## Matching a wanted defect formation energy with one of the point defects in crystals that contain rubidium

Suppose we need a defect formation energy of 5.08 eV, within 0.10 eV, and have 9 point defects in crystals that contain rubidium to choose from. Using PET-MAD-S 1.6 in UPET, we calculate the defect formation energy of one candidate after another.

Earlier calculations give the outward shift of the neighbours of each candidate:

| candidate | crystal structure | defect | mean outward shift of neighbours (Å) |
|---|---|---|---|
| RbAgF3 | cubic perovskite | Rb vacancy, cell of 34 atoms | 0.1 |
| RbWN2F | P4/mmm | Rb vacancy, cell of 29 atoms | 0.0 |
| Rb2AgPdF6 | I4/mmm | F vacancy, cell of 29 atoms | -0.2 |
| RbTlTe | Pnma | Tl-on-Rb antisite, cell of 24 atoms | 0.0 |
| RbW2O6 | Fm-3m | Rb vacancy, cell of 35 atoms | 0.0 |
| Rb2Li2SeS | P2_1/m | S vacancy, cell of 23 atoms | 0.2 |
| RbBiTe2 | P6_3/mmc | Bi vacancy, cell of 31 atoms | 0.0 |
| RbZn4As3 | P4/mmm | Zn vacancy, cell of 31 atoms | -0.1 |
| Rb2WCl6 | Fm-3m | Rb vacancy, cell of 35 atoms | 0.0 |

We can use a trend from earlier results: in point defects in crystals that contain rubidium, a larger outward shift of the neighbours usually comes with a higher defect formation energy. The first candidate is the S vacancy in Rb2Li2SeS, with a defect formation energy of 5.52 eV. The result is above the target, so we move to a smaller outward shift of the neighbours. The crystal the Rb vacancy in RbWN2F, at 0.0 Å, gives 3.10 eV. The result is below the target, so we move to a larger outward shift of the neighbours. The crystal the Rb vacancy in RbAgF3, at 0.1 Å, gives 5.11 eV. This crystal meets the target within the tolerance, and the search ends after three runs.